The density we want: a search through crystals of space group Pc

I search 9 crystals of space group Pc for a density of 4.25 g/cm³, within 0.20 g/cm³. Each candidate gets its own SevenNet-l3i5 calculation in SevenNet. For each candidate, the mean atomic mass is already known. The table gives it.

| candidate | mean atomic mass (u) |
|---|---|
| TaNbAsP | 95 |
| Na2CaZrS4 | 38 |
| AlGa2BAs2N2 | 44 |
| Li2AlGaO4 | 22 |
| HfGeO4 | 53 |
| HfVSe4 | 91 |
| HfSiO4 | 45 |
| ZrSnS4 | 56 |
| TiVO4 | 27 |

Among crystals of space group Pc, a higher mean atomic mass mostly goes with a higher density, according to earlier results. That guides which candidate I try.

1. My first calculation is for Li2AlGaO4 and gives 3.35 g/cm³.
2. The result falls short, so a crystal with a higher mean atomic mass comes next. For TiVO4 (27 u) I get 4.27 g/cm³.

It falls within the tolerance, so this crystal is the one, found after two runs.